Pressure and the density of Al3Ga3As2N4 (Amm2)

We search for the pressure that brings the density of Al3Ga3As2N4 (Amm2) to 5.47 g/cm³ within 0.04 g/cm³, using PET-OMAD-S in UPET 0.3.1. The available runs cover 0, 5, 10 and 20 GPa and no settings in between.

The first run, at 0 GPa, gives 4.64 g/cm³. The current result is too low, and pressure raises the density. The search therefore tries 10 GPa next and obtains 5.11 g/cm³. The straight line through the two latest runs hits the target at about 17.7 GPa. We take 20 GPa, the nearest setting, and obtain 5.47 g/cm³. This is close enough to 5.47 g/cm³ to meet the tolerance, so no further runs follow.